Here is a search problem. Which of these 10 crystals of four elements has a transverse speed of sound of 3.81 km/s to within 0.09 km/s? We answer it with SevenNet at the SevenNet-l3i5 level, one candidate after another.

For each candidate, the mean nearest-neighbour distance is known from earlier calculations and is shown in the table.

<table>
<tr><th>candidate</th><th>structure</th><th>mean nearest-neighbour distance (Å)</th></tr>
<tr><td>LiTa2AgO6</td><td>R32</td><td>2.05</td></tr>
<tr><td>AlCuIrRu</td><td>P4mm</td><td>2.57</td></tr>
<tr><td>AlGaInP3</td><td>Imm2</td><td>2.42</td></tr>
<tr><td>Ga2InSbAs2</td><td>P3m1</td><td>2.56</td></tr>
<tr><td>SnPbTeO2</td><td>I4mm</td><td>2.43</td></tr>
<tr><td>Zr2TaSi9C12</td><td>P31m</td><td>1.93</td></tr>
<tr><td>TiCo2IrSi4</td><td>Pm</td><td>2.39</td></tr>
<tr><td>AlGa4InN6</td><td>Cm</td><td>1.95</td></tr>
<tr><td>TaNb2Ru2W</td><td>P4mm</td><td>2.75</td></tr>
<tr><td>La4B2NO4</td><td>Cm</td><td>1.93</td></tr>
</table>

To choose the next candidate, we use a trend from earlier results for crystals of four elements: where the mean nearest-neighbour distance is larger, the transverse speed of sound is mostly lower. Starting with Zr2TaSi9C12, we get 4.15 km/s. That's above the target. Next is LiTa2AgO6, whose mean nearest-neighbour distance is larger at 2.05 Å, and it gives 2.96 km/s. Drawing a straight line through the last two points, we expect the target near a mean nearest-neighbour distance of 1.96 Å. The closest candidate left is AlGa4InN6, at 1.95 Å. Its result is 3.87 km/s. This crystal fits the target, and the search is done.